At what strain along [0001] under uniaxial stress is the volume per atom of AlFe3O6 (R3) equal to 9.739 Å³, within 0.008 Å³? We answer with PBE runs in VASP. The available settings are limited to -1.6, -0.8, 0, +0.8 and +1.6 %.

We begin at +1.6 % and obtain 9.875 Å³.

The value is too high. We know that stretching a crystal usually gives it more volume, so +0.8 % is the setting to try, and it yields 9.836 Å³.

The last step went the right way but not far enough, so the next run is at −0.8 %, further on. It gives 9.759 Å³.

Still short of the target in the right direction, we move further to −1.6 %. It yields 9.721 Å³.

The search ends without a match: −1.6 % and −0.8 % are neighbouring settings whose results bracket 9.739 Å³, yet both miss the tolerance. Closest is −1.6 % (9.721 Å³). Linear interpolation places 9.739 Å³ at about −1.22 %.